### Finding a crystal with a chosen volume per atom among crystals that contain tin

The aim is to find which of 11 crystals that contain tin has a volume per atom of 20.330 Å³, to within 0.500 Å³. The volume per atom is calculated with r2SCAN in the unnamed plane-wave code, one candidate at a time. The mean atomic mass of each candidate is already known and is listed below.

| candidate | mean atomic mass (u) |
|---|---|
| SrSnO3 (R-3c) | 50.87 |
| Ba2SnO4 (Pnma) | 65.34 |
| Hf3Sn3P5N3 (P-6) | 77.75 |
| Co2IrSn3 (Cmmm) | 111.04 |
| VSnO4 (Pmn2_1) | 38.94 |
| V3Fe3Sn2 (P-6m2) | 69.72 |
| InAg2Sn (P4/mmm) | 112.32 |
| Cu2PdSn (P-6m2) | 88.06 |
| YSn3 (Fm-3m) | 111.26 |
| Cu2SnO4 (spinel) | 44.26 |
| Cu2AuSn3 (Cm) | 113.37 |

The choice is guided by earlier results for crystals that contain tin: within that group, those with a higher mean atomic mass mostly show a larger volume per atom.

The first calculation, for VSnO4, yields 12.055 Å³.

That falls short, so the next candidate is Cu2PdSn, with a higher mean atomic mass of 88.06 u. The calculation gives 16.741 Å³.

The value is too low. A crystal with a higher mean atomic mass is taken next, Co2IrSn3 (111.04 u), and gives 17.733 Å³.

Too low, so the search moves to a higher mean atomic mass. Cu2AuSn3, at 113.37 u, yields 20.105 Å³.

The crystal sought has therefore been found, after four runs.